The share of Au replaced by In at which Au (bcc) reaches a given volume per atom

At which share of Au replaced by In does the volume per atom of Au (bcc) reach 20.138 Å³, within 0.400 Å³? Calculations with WC in SIESTA answer this. The choice of setting is limited to 0, 25, 50, 75 and 100 %.

Start at 75 %. The result is 22.992 Å³. This is above the target. With only one run, the direction is unclear. So we also run at 100 %. The result is 26.276 Å³. The last two runs give a straight line. It reaches the target at about 53 %. We run at 50 %, the nearest setting, and get 20.361 Å³. This meets the target 20.138 Å³. No further runs are needed.